In this protocol the biaxial strain in the (100) plane is varied until the density of Y2Al2SiGe (C2/m), calculated with PBE in the unnamed code, matches 4.37 g/cm³ within 0.02 g/cm³. Within the present set of calculations, the setting can take only the values -1.5, 0, +1.5 and +3 %, and values in between are not accessible.

The first run, at 0 %, gives 4.58 g/cm³.

As the current result is too high and stretching a crystal usually lowers its density, the search continues on the side this indicates, with +3 %. That run gives 4.36 g/cm³. Since this falls inside the tolerance, the search ends, after two runs in total.